This search covered 10 crystals of four elements and sought a volume per atom of 10.8 Å³, within 0.3 Å³. Each candidate was calculated individually with PBE+U using VASP 6.6.1.

The mean atomic mass, already known for every candidate, is listed in the following table.

```json
[
  {"candidate": "ZnGaFeO4", "structure": "Imma", "mean atomic mass (u)": 36.4},
  {"candidate": "Y2MnCrO6", "structure": "P2_1/c", "mean atomic mass (u)": 38.1},
  {"candidate": "Ba5SrMn6O18", "structure": "P-6m2", "mean atomic mass (u)": 46.4},
  {"candidate": "K2Ni3Se4O12", "structure": "C2/m", "mean atomic mass (u)": 36.3},
  {"candidate": "ZnCr4CuO8", "structure": "F-43m", "mean atomic mass (u)": 33.2},
  {"candidate": "CsTiMnF6", "structure": "Imma", "mean atomic mass (u)": 38.9},
  {"candidate": "V3Mn2Tl3O14", "structure": "P31m", "mean atomic mass (u)": 50.0},
  {"candidate": "GdCdBrO2", "structure": "P2_1/m", "mean atomic mass (u)": 76.3},
  {"candidate": "Sr2MnB2O6", "structure": "P2_1/c", "mean atomic mass (u)": 31.6},
  {"candidate": "NaMn4SbO7", "structure": "Cmc2_1", "mean atomic mass (u)": 36.7}
]
```

Earlier results for crystals of four elements showed that those with a higher mean atomic mass mostly had a larger volume per atom. This trend guided the choice of candidates. The first candidate was GdCdBrO2, with a calculated volume per atom of 22.6 Å³. To lower the result, we selected ZnCr4CuO8, whose mean atomic mass of 33.2 u was lower, and obtained 10.9 Å³. The result met the target of 10.8 Å³ within the tolerance, and this crystal was taken as the one sought.